Target for this search: an electron affinity of 3.849 eV, within 0.040 eV, among 15 films that contain mercury. The candidates are calculated one by one with PBE in Quantum ESPRESSO. The band gap of each candidate is known from earlier calculations and is listed below.

```
candidate           crystal structure    film  band gap (eV)
Cs2HgO2(110)                   I4/mmm  12.8 Å          2.111
HgZnTe2(11-20)                    R3m   6.8 Å          1.020
ZnHgO2(110)                      Cmmm   6.1 Å          0.174
CdHgSeS(11-20)                    R3m   6.5 Å          1.146
Zn3HgS4(010)                       Cm   7.9 Å          1.898
HgTe(10-10)                    P3_121  10.9 Å          0.906
Cd5HgS6(010)                       Cm   6.3 Å          1.493
Mg2Zn2HgTe5(11-20)                R3m   9.0 Å          1.549
ZnCdHgTe3(010)                     Cm   6.9 Å          1.216
Hg2PBr(11-20)                     R3m   8.7 Å          1.370
Cu2HgI4(101)                    I-42m  16.7 Å          0.787
Cd2HgSeS2(11-20)                 P3m1   8.5 Å          1.191
Mg2CdHgTe4(010)                    Cm  11.7 Å          1.447
CdHg4S5(100)                    I-4m2   8.5 Å          0.833
Hg2TeSe(11-20)                   P3m1   6.9 Å          0.973
```

Previous results for films that contain mercury point to an opposing tendency, namely that a larger band gap mostly accompanies a smaller electron affinity. This informs the choice.

Starting with Cu2HgI4(101), the result was 4.474 eV. The result exceeds the target. The next candidate is therefore Cd2HgSeS2(11-20), whose band gap is larger at 1.191 eV. Its result was 4.602 eV. The rule of thumb did not hold for Cd2HgSeS2(11-20), whose result lies further from the target. The band gap alone is not decisive, so the search proceeds. As the value is too high, the search moved to a larger band gap, choosing Mg2Zn2HgTe5(11-20) (1.549 eV). The calculation gave 3.846 eV. The result matches the target of 3.849 eV, so this is the crystal that was looked for. The search took three runs.